We search 12 crystals of the CsCl type for a volume per atom of 37.3 Å³, allowing 0.5 Å³. The volume per atom of each candidate is computed separately with rev-vdW-DF2 in VASP.

For every candidate, the mean atomic mass is known beforehand and given below.

| candidate | mean atomic mass (u) |
|---|---|
| TlI | 165.64 |
| InRh | 108.86 |
| AlCo | 42.96 |
| TiMo | 71.91 |
| VCo | 54.94 |
| AlRh | 64.95 |
| AlNi | 42.84 |
| AlIr | 109.60 |
| WMo | 139.90 |
| FeCo | 57.39 |
| MgSc | 34.63 |
| CoGe | 65.78 |

Among crystals of the CsCl type, a higher mean atomic mass has mostly gone with a larger volume per atom in earlier results, and the search uses this as a guide. We begin with MgSc, which gives 22.8 Å³. Too low. The next choice is AlIr, whose mean atomic mass of 109.60 u is higher, and its result is 13.6 Å³. AlIr did not follow the expected trend: its result lies further from the target. Other factors besides the mean atomic mass matter, and the search continues. To raise the value, the next candidate has a higher mean atomic mass. This is TlI at 165.64 u, giving 37.1 Å³. With this, the crystal that was looked for is found.